**Which value of the pressure gives Li2Nb4O11 (C2/m) the wanted minimum direct gap**

We sought the pressure at which the minimum direct gap of Li2Nb4O11 (C2/m) reaches 2.646 eV, within 0.008 eV. The minimum direct gap was calculated with PBE+D3(BJ) in the unnamed plane-wave code. Only 0, 3, 6, 9 and 12 GPa are available as settings for the runs.

Starting at 0 GPa, we obtain 2.701 eV. The first run, at one end of the range of settings, gave a value above the target. All remaining settings lay on one side of it. We therefore ran 3 GPa next, which gave 2.662 eV. The value moved toward the target but did not reach it. The next run, at 6 GPa, gives 2.623 eV. 3 GPa and 6 GPa are adjacent settings, and the target of 2.646 eV falls between their results. Neither result lies within the tolerance. The search therefore ends without a match. The nearest result is 2.662 eV, from 3 GPa. By linear interpolation, the target would be reached near 4.2 GPa.